The task is to find the thickness of a film with (100) faces at which the band gap of MgGa2SiN4 (I-42m) reaches 1.07 eV, within 0.03 eV. We answer this with HSE06 calculations in the unnamed code. We did not relax the structures with the same method: that step was done with r2SCAN. Runs are limited to 4.5, 6.8, 9.1 and 11.4 Å, and no other setting can be chosen.

The search begins with a run at 4.5 Å, which gives 0.30 eV.

Since the first run already sat at one end of the range and fell short, the search can only continue in one direction. The next run uses 6.8 Å and returns 0.71 eV.

We moved in the right direction but are not there yet. Going further, to 11.4 Å, gives 1.07 eV.

Since this is close enough to 1.07 eV, within the tolerance, no further runs are needed. The search took three runs in total.